Which of 12 crystals of space group Pmma has a density of 6.99 g/cm³, within 0.30 g/cm³? To answer this, PBEsol calculations in VASP were run for one candidate at a time. For all candidates, the mean atomic mass was known beforehand:

```
candidate	mean atomic mass (u)
Co2SiGe	55
AgAuSn2	136
SnSiO4	35
HfTi2SiS8	47
MnCrTe2	91
AgMo	102
Sc2AlInN4	36
NbVO4	35
VWB4	46
BaSrRu2O6	52
MgBe	17
PtSi	112
```

The search drew on earlier results for crystals of space group Pmma, in which a higher mean atomic mass mostly coincided with a higher density.

The first calculation, for PtSi, returned 13.00 g/cm³.

The result lay above the target. The next candidate, HfTi2SiS8, had a lower mean atomic mass (47 u) and gave 4.04 g/cm³.

A linear estimate from the last two results placed the target near a mean atomic mass of 68 u. The closest candidate left was Co2SiGe, at 55 u, which gave 7.73 g/cm³.

From the last two points, a straight line gave about 53 u for the mean atomic mass at the target. BaSrRu2O6, with 52 u, was nearest among those left and gave 7.08 g/cm³.

After four runs, BaSrRu2O6 gave 7.08 g/cm³, meeting the target of 6.99 g/cm³.